# Screening crystals of space group P-4m2 for a given maximum zone-centre phonon frequency without LO shift

This section looks for a maximum zone-centre phonon frequency without LO shift of 313.0 cm⁻¹, within 20.0 cm⁻¹, among 10 crystals of space group P-4m2. We compute the maximum zone-centre phonon frequency without LO shift of each candidate separately, with MACE-MPA-0 in MACE. The following table lists the mean nearest-neighbour distance of the candidates. All values come from earlier calculations.

| candidate | mean nearest-neighbour distance (Å) |
|---|---|
| Zr2HfVS8 | 2.5530 |
| RbAlCuN2 | 2.1924 |
| FeCo3Cu3W | 2.5309 |
| Mn2Au3Rh3 | 2.7685 |
| ZrHf2NbO8 | 2.0594 |
| ZrGeO4 | 1.9605 |
| Ti2MnAl2FeCu2 | 2.5708 |
| Ca3Zr3In2C2 | 2.5343 |
| Zr3GeO8 | 2.0258 |
| Pt2NCl | 2.1475 |

In earlier results for crystals of space group P-4m2, the mean nearest-neighbour distance and the maximum zone-centre phonon frequency without LO shift mostly move in opposite directions. A larger mean nearest-neighbour distance thus points to a lower maximum zone-centre phonon frequency without LO shift. This guides the choice.

The search begins with Ca3Zr3In2C2, which gives a maximum zone-centre phonon frequency without LO shift of 449.3 cm⁻¹. The result is too high. We turn to a larger mean nearest-neighbour distance and choose Mn2Au3Rh3 (2.7685 Å). It yields 200.9 cm⁻¹. From the last two results, a linear estimate gives a mean nearest-neighbour distance of about 2.6628 Å. Among the remaining crystals, Ti2MnAl2FeCu2 is nearest, at 2.5708 Å. The calculation gives 302.1 cm⁻¹. This crystal meets the target of 313.0 cm⁻¹. No more candidates need testing.